Which of 11 crystals that contain aluminium has a density of 8.6 g/cm³, within 0.1 g/cm³? We calculate the density one candidate at a time with r2SCAN in the unnamed code.

Already known for all candidates is the mean atomic mass, shown below.

| candidate | mean atomic mass (u) |
|---|---|
| AlGaIn2Se4S2 (P1) | 70.63 |
| Ta3AlC2 (P6_3/mmc) | 98.98 |
| Ti3Al5Co4 (Pm) | 42.85 |
| AlTlAsP (R3m) | 84.31 |
| AlInB2P4 (Amm2) | 35.91 |
| AlGa2As2N (Pm) | 55.05 |
| YAl2InN4 (P-42m) | 39.21 |
| AlGaInN3 (I4mm) | 42.26 |
| AlFeCo2 (Heusler) | 50.17 |
| Al4CoRu3 (Im-3m) | 58.76 |
| AlGa3PN3 (P3m1) | 38.64 |

Guided by earlier results, in which crystals that contain aluminium with a higher mean atomic mass mostly show a higher density, the search proceeds accordingly.

AlGaIn2Se4S2 is tried first, with a density of 5.3 g/cm³.

This is too low, so a crystal with a higher mean atomic mass follows: Ta3AlC2 (98.98 u), giving 12.4 g/cm³.

A straight line through the last two results puts the target at a mean atomic mass of about 83.81 u. Of the remaining candidates, AlTlAsP (84.31 u) comes nearest and gives 5.6 g/cm³.

The search ends without a match. The results so far and the guiding rule place the wanted mean atomic mass between 84.31 u and 98.98 u, but no untried candidate falls in this interval. The closest result is that of AlTlAsP, at 5.6 g/cm³.